r2SCAN calculations in the unnamed plane-wave code are used to find at which biaxial strain in the (110) plane the band gap of LiH2N (I-4) equals 3.89 eV, within 0.01 eV. Calculations can be carried out only at the following settings: -4.5, -3, -1.5 and 0 %.

Starting at -4.5 %, the result is 4.09 eV.
With the first run at the end of the available range and its result too high, all remaining candidates lie on one side. -1.5 % is tried next and gives 3.96 eV.
A straight line through the last two runs reaches the target at about +0.1 %. The nearest available setting is 0 %, which gives 3.89 eV.
This meets the target of 3.89 eV within the tolerance, and no further runs are needed after three runs.